This search looks for the pressure at which Ni5AuSn6 (R-3) has a lattice parameter c of 15.02 Å, within 0.02 Å. Each run uses PET-OMat-S in UPET 0.3.1. Runs are available only at 0, 4, 8 and 12 GPa.

Run one is at 0 GPa and gives 15.42 Å. So far the result is too high. Because pressure usually shortens the lattice parameters, the search moved to 4 GPa. That run gave 15.27 Å.

From a straight line through the last two runs, the target lies at about 10.7 GPa. At 12 GPa, the nearest setting, the result is 15.03 Å. The search finished after three runs. The last result is within the tolerance.

The following table gives every run from the text above. The rows follow the order of the runs.

```
pressure (GPa)  c (Å)
0               15.42
4               15.27
12              15.03
```